The task is to tune the biaxial strain in the (0001) plane for Si3N4 (P31c) until its mean nearest-neighbour distance is 1.7232 Å, give or take 0.0010 Å. Each run is a PBEsol calculation in GPAW 26.7.0. The setting is limited to a fixed set. It can take -3, -2, -1 and 0 %, and nothing in between.

At 0 %, the first run gives 1.7369 Å. So far the value is too high. Physics helps here: stretching a crystal usually moves its atoms apart. The next run therefore uses -1 % and gives 1.7307 Å. The linear estimate from the last two runs is about -2.2 %. We take -2 %, the closest available setting. The result is 1.7228 Å. The tolerance is met, and no further run is needed.